The aim was to find which of 14 crystals that contain antimony had a density of 6.4 g/cm³, within 0.2 g/cm³. The density was calculated for one candidate at a time with LDA in CP2K.

For all candidates, the mean atomic mass was known beforehand:

```
candidate,mean atomic mass (u)
Al3Ga4Sb7 (R3m),86.6
GeBiSbS4 (I-4m2),75.9
Mg6SnSb (Amm2),48.3
In2BiSb (P4mm),140.1
CuSbF4 (Cmmm),43.5
Zn2HgSbP (P4mm),96.8
Ga2InSb2As (I-4m2),95.5
GaSbTeSe2 (P3m1),95.4
KSbF6 (Fm-3m),34.4
Sn2Sb4Te5S3 (Pm),104.2
Sb2Te2S (R3m),106.2
InAlSb2 (Pmn2_1),96.3
LaAgSb2 (P4/nmm),122.6
Mg2SbSe2 (P6_3/mmc),65.7
```

Among crystals that contain antimony, a higher mean atomic mass had mostly gone with a higher density in earlier results. The search used this as a guide, within crystals that contain antimony only.

For In2BiSb, the first candidate, the result was 8.3 g/cm³.

Too high. A lower mean atomic mass was sought, and Sn2Sb4Te5S3, at 104.2 u, gave 6.1 g/cm³.

A straight line through the two latest results set the target near a mean atomic mass of 109.1 u, so Sb2Te2S, at 106.2 u, was calculated next. It gave 6.3 g/cm³.

This was the crystal sought, and the search for 6.4 g/cm³ ended after three runs.